The aim is to find, among 12 crystals of space group P2/m, one with a degree of spin polarisation near the Fermi level of 44.6 %, within a tolerance of 3.0 %. The calculations use LDA in SIESTA and are done one candidate at a time. Before these calculations, all structures had been relaxed with PBEsol.

For all candidates the mean atomic mass is already known. It is listed here.

| candidate | mean atomic mass (u) |
|---|---|
| MnFePd3Pt3 | 126.9 |
| CoRh | 80.9 |
| MnGaSe2Br | 72.5 |
| Ni7Pd | 64.7 |
| MnCoAs4 | 68.9 |
| MnFe3NiPt3 | 108.3 |
| CoNiPd2O4 | 49.3 |
| Fe3NiPt3Ir | 125.5 |
| Fe3CoNiPt3 | 108.8 |
| Co5Ni | 58.9 |
| Mn3Ni2Pd | 64.8 |
| MnFeNi3Pd3 | 75.8 |

Earlier results for crystals of space group P2/m show that those with a higher mean atomic mass mostly have a lower degree of spin polarisation near the Fermi level. This guides the choice of the next candidate.

We start with Ni7Pd. Its degree of spin polarisation near the Fermi level is 78.5 %.

The value is too high, which points to a higher mean atomic mass. The next choice, MnFe3NiPt3 at 108.3 u, yields 22.7 %.

Too low. Moving to a lower mean atomic mass, the search takes CoRh, at 80.9 u, which returns 1.8 %.

With CoRh the value moved the wrong way, despite its mean atomic mass. Other factors matter too, and the search goes on. Since the value falls short of the target, Mn3Ni2Pd was taken next because of its lower mean atomic mass of 64.8 u. The result is 52.1 %.

A linear estimate from the last two results points to a mean atomic mass of about 67.2 u. The closest candidate left is MnCoAs4, at 68.9 u. It gives 53.6 %.

Contrary to the rule of thumb, MnCoAs4 takes us further from the target. The mean atomic mass clearly does not decide everything, and we carry on. Since the result exceeds the target, the next choice is MnFeNi3Pd3, whose mean atomic mass of 75.8 u is higher. It yields 42.6 %.

The search therefore ends with this crystal.